For Zr3HfO8 (P-4m2), which biaxial strain in the (001) plane gives a mean nearest-neighbour distance of 2.057 Å within 0.001 Å? Calculations with PBEsol in Quantum ESPRESSO answer this. The calculations cover -2.4, -1.6, -0.8 and 0 %. No other settings are available.

We begin at 0 % and get 2.072 Å. The last result was too high. The next step follows because stretching a crystal usually moves its atoms apart. It is -0.8 %, which gives 2.064 Å. By a straight line through the last two results, the target lies at about -1.50 %. Closest setting: -1.6 %. It gives 2.056 Å. This is within the tolerance. The search ends after three runs.